For GaInN2 (P-4m2), the strain along [100] under uniaxial stress is varied until the mean nearest-neighbour distance reaches 2.035 Å within 0.001 Å, with each run calculated by PET-OMat-S in UPET. At settings other than -2, -1, 0, +1 and +2 %, no runs could be done.

We start at 0 %, which gives 2.040 Å. Up to this point the value was too high. It is known that stretching a crystal usually moves its atoms apart, so the search moved to -2 % and obtained 2.030 Å. A straight line through the last two runs reaches the target at about -1.0 %. The nearest available setting is -1 %, which gives 2.035 Å. This is within the tolerance, so the search ended after three runs.

The complete set of runs, in the order in which they were made, is shown in the table below.

```
strain (%)  mean nearest-neighbour distance (Å)
0                                         2.040
-2                                        2.030
-1                                        2.035
```